Calculations with LDA in VASP are used to locate the biaxial strain in the (100) plane at which the minimum direct gap of MgGeN2 (Pna2_1) equals 2.755 eV to within 0.020 eV. Runs are available only at 0, +1, +2 and +3 %.

The search starts at +3 %, where the value is 2.588 eV.

The first result, obtained at the outermost setting, is under the target. All remaining settings therefore lie in one direction, and the next run, with +1 %, gives 2.910 eV.

A straight line through the last two runs reaches the target at about +2.0 %. The nearest available setting, +2 %, gives 2.751 eV.

The value falls inside the tolerance, and the search ends here.